# Matching a wanted ionisation energy among films with (11-20) faces

Can one of 9 films with (11-20) faces reach an ionisation energy of 2.28 eV? A match within 0.10 eV counts. We test candidates one after another with PBEsol+D3(BJ), run in SIESTA 5.4.2. Before these calculations, the structures had been relaxed with PBEsol. The band gap of every candidate is already known from earlier calculations. Here they are.

| candidate | crystal structure | film | band gap (eV) |
|---|---|---|---|
| NaAlO2(11-20) | R-3m | 4.3 Å | 2.36 |
| Al2GaIn2As5(11-20) | R3m | 8.3 Å | 1.13 |
| MgZnCd3Te5(11-20) | R3m | 6.8 Å | 1.89 |
| AlIn4As5(11-20) | R3m | 8.5 Å | 1.14 |
| ZnCdTe2(11-20) | R3m | 8.8 Å | 1.84 |
| KSr2AsI2(11-20) | P-6m2 | 6.7 Å | 0.31 |
| AlGaO3(11-20) | R3c | 4.9 Å | 2.02 |
| K4ZnAs2(11-20) | R-3m | 14.2 Å | 0.44 |
| InGaZnO4(11-20) | R3m | 5.0 Å | 1.22 |

Earlier results give a useful hint, at least for films with (11-20) faces. The band gaps and ionisation energies mostly move together. So a candidate with a larger band gap likely has a higher ionisation energy.

1. First up is ZnCdTe2(11-20), with an ionisation energy of 5.31 eV.
2. The result is above the target. We turn to a crystal with a smaller band gap: K4ZnAs2(11-20), at 0.44 eV. Its result is 2.32 eV.

So the search has found its crystal. It took two runs.